**A crystal with a target volume per atom from a set of crystals that contain tin**

Target: a volume per atom of 25.4 Å³, within 0.2 Å³, among 10 crystals that contain tin. Each candidate is calculated in turn with PBE+D3(BJ) in GPAW 26.7.0.

Known values of the mean atomic mass for the candidates:

| candidate | mean atomic mass (u) |
|---|---|
| HfSnS4 (P-3m1) | 70.91 |
| ZrGe2SnSe8 (Pmm2) | 82.25 |
| TiSn4SeS9 (P3m1) | 59.35 |
| HfSn3Se8 (P2/m) | 97.20 |
| ZrSnS4 (P-3m1) | 56.36 |
| ZrSnS4 (C2/m) | 56.36 |
| HfSn2Se4S2 (Cm) | 88.43 |
| ReMoSn2S8 (P3m1) | 64.67 |
| NbMoSn2S8 (Pmm2) | 56.90 |
| Sr2SnPbF8 (P4mm) | 54.43 |

Earlier results for crystals that contain tin show that those with a higher mean atomic mass mostly have a larger volume per atom, which guides the choice.

HfSnS4 comes first and gives 22.1 Å³. The result is too low. Next is HfSn2Se4S2, whose mean atomic mass is higher (88.43 u), giving 24.4 Å³. A straight line through the last two results puts the target at a mean atomic mass of about 96.05 u. Of those left, HfSn3Se8 comes nearest (97.20 u) and gives 25.3 Å³. This is within tolerance of the target, 25.4 Å³, so this crystal is the one sought. The search took three runs.